# Identifying one of the crystals that contain antimony with a specified maximum zone-centre phonon frequency without LO shift

Among 13 crystals that contain antimony, a crystal with a maximum zone-centre phonon frequency without LO shift of 423 cm⁻¹ is sought, within a tolerance of 20 cm⁻¹. Each candidate is calculated in turn, with PET-MAD-S 1.6 in UPET.

Earlier calculations provide the bulk modulus for every candidate, as given in the following table.

```
candidate           bulk modulus (GPa)
Ga5InSb4As2 (P3m1)               52.00
Pb2SbBr (P4/mmm)                 38.90
Ga6Sb3AsP2 (P3m1)                59.55
Al6SbAs3N2 (P3m1)                81.99
In8SbAsP6 (Cm)                   60.29
TaNb5Sb6 (Cm)                   114.50
In3Ag3PbSb (Pm)                  54.82
Al2InBSb4 (P3m1)                 53.93
Al2Ga2SbP3 (Amm2)                69.02
Al5Sb3P2 (R3m)                   59.82
Ga5InSb6 (P3m1)                  46.60
Al2GaInSb4 (R3m)                 47.79
GaBSbN (Pmn2_1)                 111.20
```

Earlier results for crystals that contain antimony show that those with a higher bulk modulus mostly have a higher maximum zone-centre phonon frequency without LO shift. This trend guides the choice of candidates here.

For Ga5InSb6, the first candidate, the calculation gave 221 cm⁻¹. Too low. Following the rule of thumb, Al2Ga2SbP3 was chosen next for its higher bulk modulus of 69.02 GPa, and it gave 409 cm⁻¹. This identifies the crystal in question, and no further candidates were examined.